## Ti4PdPt3Sn4 (P-43m): finding the right shear strain between [110] and [001] for a target band gap

Looking for the shear strain between [110] and [001] that puts the band gap of Ti4PdPt3Sn4 (P-43m) at 0.61 eV to within 0.01 eV, using BLYP calculations in SIESTA 5.4.2. All geometries had been relaxed with r2SCAN before this step. The available settings are limited to 0, +2.25, +4.5 and +6.75 %, and the answer must be sought among these.

We started at +6.75 % and got 0.54 eV. Since the first run already used an extreme setting and its value was too low, the search can only move one way. +4.5 % is next and gives 0.62 eV. This falls within the tolerance of the target, and the search ends after two runs. Between the runs, interpolation gives about +4.78 % for exactly 0.61 eV.